The task is to find the pressure at which AlB2N3 (Cmc2_1) has a density of 3.586 g/cm³. A result within 0.009 g/cm³ counts. We use PBE in GPAW. The answer must come from the settings we can actually run. Those are 0, 4, 8, 12 and 16 GPa, and only those.

Our starting point is 0 GPa. There the value is 3.419 g/cm³. So far the value is too low. Since pressure raises the density, the search moves to 4 GPa. That run gives 3.468 g/cm³.

Draw a straight line through the last two runs. It reaches the target at about 13.6 GPa. The nearest available setting is 12 GPa. It gives 3.560 g/cm³. A linear estimate gives about 14.3 GPa. We pick 16 GPa, the closest available setting. The run gives 3.604 g/cm³. None of the settings gives a result within the tolerance. The target of 3.586 g/cm³ is bracketed by the neighbours 12 GPa and 16 GPa. Of these, 16 GPa comes closest, with 3.604 g/cm³. If we join the two results by a straight line, the target sits at about 14.4 GPa.